## The minimum direct gap of SiGe (wurtzite) as a function of thickness of a hydrogen-capped film with (10-10) faces

The aim here is to find the thickness of a hydrogen-capped film with (10-10) faces that gives SiGe (wurtzite) a minimum direct gap of 0.932 eV, within 0.020 eV. I ran the calculations with r2SCAN in VASP 6.6.1. The settings are limited to 6.8, 10.1, 13.5 and 16.9 Å, so any run has to use one of them.

The search began at 10.1 Å, with a result of 1.052 eV. The result lies above the target, but one run says nothing about the direction, so I added a run at 6.8 Å. That gave 1.300 eV. The last step went the wrong way, so I tried 13.5 Å, on the other side. It gave 0.928 eV. Since this lies within the tolerance, no further runs were needed. The search took three runs in total.